**Crystals that contain aluminium selected by effective hole mass**

Which of 10 crystals that contain aluminium has an effective hole mass of 0.69 mₑ, to within 0.07 mₑ? The effective hole mass is obtained candidate by candidate from PBE+D2 calculations in Quantum ESPRESSO. The crystal structures were relaxed beforehand with PBEsol. The band gap of every candidate is known from earlier calculations and is given in the following table.

| candidate | structure | band gap (eV) |
|---|---|---|
| Al2GaInS6 | P-3m1 | 0.976 |
| Al2GaInO6 | P-3m1 | 2.737 |
| AlGa2As2P | I-4m2 | 1.335 |
| YAlN2 | P3m1 | 1.825 |
| Al3GaO6 | R3 | 4.868 |
| Al2SbAs | P3m1 | 0.323 |
| Al3AsP2 | Imm2 | 1.466 |
| Al4GaP5 | Imm2 | 1.590 |
| AlGaSbP | R3m | 0.406 |
| AlGa2Sb2P | I-4m2 | 0.498 |

Among crystals that contain aluminium, a larger band gap has in earlier results mostly gone together with a larger effective hole mass, and the selection follows this relation.

Al3AsP2 is taken first and gives 0.31 mₑ. Since the result is too low, YAlN2 is chosen next for its larger band gap (1.825 eV). Its calculation yields 1.89 mₑ. By a linear estimate, the target corresponds to a band gap of about 1.552 eV. Al4GaP5, whose band gap of 1.590 eV is nearest among the remaining candidates, yields 0.32 mₑ. The search ended without a match. The results so far and the rule that guided the search place the wanted crystal at a band gap between 1.590 eV and 1.825 eV, but none of the untried candidates lies in that range. The closest result was that of Al4GaP5, at 0.32 mₑ.